### Adjusting the lattice parameter a of Zn3GaNi3Sb (Amm2) by varying the pressure

Here the aim is to adjust the pressure until the lattice parameter a of Zn3GaNi3Sb (Amm2) comes within 0.003 Å of 4.191 Å. Each run is a calculation with PBEsol in Quantum ESPRESSO. Only the settings 0, 4, 8 and 12 GPa are available for the calculations.

We begin at 0 GPa and obtain 4.225 Å. The value so far is too high. We know that pressure usually shortens the lattice parameters, so the next setting to try is 4 GPa. It gives 4.211 Å. A straight line through the last two results reaches the target at about 9.7 GPa. The nearest available setting is 8 GPa, which gives 4.190 Å. The result, 4.190 Å at 8 GPa, is close enough to 4.191 Å, and the search ends here after three runs.